This search looked for the pressure that gave FeCu3Si4 (R3) a density of 6.291 g/cm³, within 0.010 g/cm³. The density was calculated with PET-MAD-S 1.6, using UPET 0.3.1. The only settings at which runs could be carried out were 0, 2.5, 5 and 7.5 GPa.

I started at 5 GPa, which gave 6.378 g/cm³.

At this point the value was too high. From physics, pressure raises the density. Following this, 2.5 GPa was run next and gave 6.286 g/cm³.

This met the target of 6.291 g/cm³ within the tolerance, so the search was complete.